**Finding the pressure that gives TaRuPb2O6 (P4/mmm) a target lattice parameter a**

Task: find the pressure at which the lattice parameter a of TaRuPb2O6 (P4/mmm) reaches 3.9653 Å, within 0.0040 Å. Each run calculates the lattice parameter a with TM in VASP. Each run must use one of the following settings: 0, 5, 10 and 15 GPa.

Run 1 at 0 GPa: 4.0265 Å. The current value is too high. Since pressure usually shortens the lattice parameters, the next run uses 5 GPa, which gives 3.9944 Å.

The last two runs give a linear estimate of about 9.5 GPa, so the next run is at 10 GPa, the nearest available setting. It gives 3.9657 Å. That is close enough to 3.9653 Å, and no further runs are made.